For GeSnS2 (Pmn2_1), we search for the pressure that gives a band gap of 0.764 eV, within 0.030 eV, using rVV10 as implemented in VASP. We compute this quantity only at 0, 2, 4 and 8 GPa.

At 0 GPa, the calculation yields 0.882 eV.
The search starts at one end of the range, where the value turns out too high. The remaining settings all lie on one side, and the run with 2 GPa returns 0.777 eV.
The result meets the tolerance, and no further runs are needed.